A series of PW91 calculations with SIESTA was used to identify the biaxial strain in the (001) plane at which the strain normal to the plane of ZrTi7N4 (Cm) comes to −0.900 %, within 0.200 %. Calculations are available only at the following settings: -2, -1, +1 and +2 %.

We began at +2 %, which yields −1.856 %. Because a crystal that is stretched in a plane usually gets thinner across it, a value that is too low indicates on which side the target lies. The next run was therefore made at −1 % and yielded 1.017 %. The straight line through the last two points meets the target at roughly +1.0 %. We therefore ran +1 %, the nearest available setting, and obtained −0.971 %. This agrees with the target of −0.900 % within the tolerance, and the search ends after three runs.